Which of 11 crystals that contain carbon has an elastic constant C33 of 257.7 GPa, within 20.0 GPa? To find out, the elastic constant C33 is calculated with MACE-MPA-0 in MACE, one candidate at a time. Each candidate's formation energy has been calculated before. The values are as follows.

```
candidate            formation energy (eV/atom)
Ta3Nb4WC4 (P3m1)                        -0.5114
CuTeCN (R3m)                             0.2442
TiVSiC (R3m)                            -0.6023
Si5Ge5C2 (P3m1)                          0.3077
Mg2Co3Cu3C2 (P-4m2)                      0.0977
Si5SnC6 (R3)                            -0.0459
CrAlWC (P6_3mc)                         -0.1729
TaNbMoC3 (I4mm)                         -0.3829
Si7GeC8 (P3m1)                          -0.1833
Ga2CS (R3m)                             -0.0095
ZrHf2CN2 (I4/mmm)                       -1.5766
```

Earlier results for crystals that contain carbon show that those with a higher formation energy mostly have a lower elastic constant C33. This guides the choice of the next candidate. The search starts with Ta3Nb4WC4, whose elastic constant C33 turns out to be 483.1 GPa. The result is too high. Aiming lower, we pick a candidate with a higher formation energy, namely CuTeCN with 0.2442 eV/atom, and obtain 129.7 GPa. The last two results, taken along a straight line, suggest a formation energy of about -0.0295 eV/atom. Among the remaining candidates, Si5SnC6 with -0.0459 eV/atom lies closest. Its result is 434.5 GPa. A straight-line estimate from the last two runs calls for a formation energy of around 0.1224 eV/atom. Next comes Mg2Co3Cu3C2, the nearest remaining candidate at 0.0977 eV/atom, which gives 273.3 GPa. That is close enough to the target to end the search, after four runs, with this crystal.